At which strain along [111] under uniaxial stress does the Debye temperature of KMgH3 (cubic perovskite) come to 629 K, within 1 K? Calculations with PBEsol in Quantum ESPRESSO answer the question. The data set contains runs at -2.25, -1.5, -0.75 and 0 % only.

The search begins at 0 %, which gives 618 K. The search opens at the extreme setting, and the result falls short of the target. Settings on one side are all that is left, and the next run, at -1.5 %, yields 626 K. Drawing a straight line through the last two results, we expect the target at about -2.06 %. The run at -2.25 %, the nearest option, yields 629 K. The target, 629 K, is reached within the tolerance, and the search stops.